The question is at which share of Cd replaced by Zn the bulk modulus of CdO (rock salt) reaches 148 GPa, within 2 GPa. Calculations with r2SCAN in the unnamed plane-wave code answer it. Calculations are available only at 0, 25, 50, 75 and 100 %, so the answer must be chosen from these settings.

At 25 %, the starting point, the result is 156 GPa. The value is above the target. As a single point gives no direction, the next run is at 75 %, which yields 178 GPa. A linear estimate from the last two results puts the target at about 7 %, so the run is made at 0 %, the closest setting available, and gives 149 GPa. The result is within the tolerance, which ends the search after three runs.